# Selecting among crystals that contain aluminium by effective electron mass

Which of 15 crystals that contain aluminium reaches an effective electron mass of 0.16 mₑ, to within 0.04 mₑ? Candidates are calculated in turn with PBE in Quantum ESPRESSO 7.5. All structures were first relaxed with PBEsol and then used for these calculations. Earlier calculations provide the band gap of all candidates, as summarized below.

| candidate | structure | band gap (eV) |
|---|---|---|
| Al2PN | Cm | 0.4 |
| YAlN2 | P3m1 | 1.8 |
| AlGa2InO6 | P-3m1 | 2.3 |
| Al5In2P7 | R3m | 1.2 |
| NaLiAl2Se4 | C222_1 | 2.6 |
| Sc2AlN3 | C2/m | 0.4 |
| AlN | wurtzite | 4.2 |
| AlGaO3 | R-3c | 3.1 |
| NaAlTe2 | I4/mcm | 1.2 |
| Y2ScAlO6 | R3 | 4.8 |
| AlInO3 | R-3c | 2.2 |
| Sc2AlGa3PN5 | P3 | 2.4 |
| Mg3Al2O6 | R3m | 3.7 |
| YAl2InN4 | P4/mmm | 0.9 |
| NbAlO4 | P2/c | 3.3 |

Earlier results show a trend among crystals that contain aluminium: the band gap and the effective electron mass mostly rise together, so a larger band gap points to a larger effective electron mass. The candidates are chosen accordingly. For NaAlTe2, the first candidate, the result is 0.28 mₑ. With the result above the target, the search moves to a smaller band gap and takes YAl2InN4 (0.9 eV), which gives 0.16 mₑ. This crystal meets the target of 0.16 mₑ, so the search ends after two runs.